**Finding the pressure that gives V (bcc) a chosen Fermi velocity**

The task is to find the pressure at which the Fermi velocity of V (bcc) reaches 4.186 ×10⁵ m/s, within 0.020 ×10⁵ m/s. Calculations with revPBE in Elk 10.4.9 answer it. All structures had first been relaxed with PBEsol. The search is limited to 0, 4, 8, 12 and 16 GPa. Runs cannot be made at any other setting.

A first calculation at 8 GPa gives 4.262 ×10⁵ m/s. Too high so far. To find the direction, the next run is at 4 GPa. The result is 4.175 ×10⁵ m/s. This lies within the tolerance. The search took two runs. Interpolation between the runs puts exactly 4.186 ×10⁵ m/s at about 4.51 GPa.